At which thickness of a film with (110) faces does the band gap of GaP (zinc blende) come to 1.19 eV, within a tolerance of 0.01 eV? This is established through calculations with PBE using CP2K. For this purpose, computations are limited to the values 3.9, 7.8, 11.7 and 15.6 Å.

An initial calculation at 11.7 Å yields 1.22 eV. The value exceeds the target, but one run gives no indication of the direction to take. A second run at 7.8 Å gives 1.32 eV. The previous run departed further from the target. The search accordingly continues at 15.6 Å, in the opposite direction, and returns 1.19 eV. The result is therefore close enough to the target of 1.19 eV, and the search ends after three runs.